We now use Quantum ESPRESSO 7.5 and PBE to find out at what share of In replaced by Ga the shear modulus of InP (zinc blende) comes to 51.0 GPa, allowing a tolerance of 1.0 GPa. We are limited to a fixed set of settings here, namely 0, 25, 50, 75 and 100 %, so no other values can be chosen.

The first run, at 75 %, gives 44.0 GPa. Too low, then. One run alone does not show the direction, so we also run at 100 %, which gives 51.1 GPa.

This is near enough to 51.0 GPa, so we stop after two runs. Interpolating between the runs we have made, exactly 51.0 GPa corresponds to about 99.6 %.